# Tuning the volume per atom of ZrPt3Si2Ge2 (Pm) through the biaxial strain in the (001) plane

We look for the biaxial strain in the (001) plane that brings the volume per atom of ZrPt3Si2Ge2 (Pm) to 16.81 Å³ (tolerance 0.03 Å³), calculating with r2SCAN in VASP. Only a fixed set of settings can be run here: -2, -1, 0, +1 and +2 %.

Run one is at 0 % and yields 17.05 Å³.
We are too high at the moment. Since stretching a crystal usually gives it more volume, -1 % is the sensible next step. It comes out at 16.93 Å³.
The linear estimate from the last two runs is about -2.0 %. The closest available setting is -2 %, and it gives 16.81 Å³.
Good enough. The search is finished.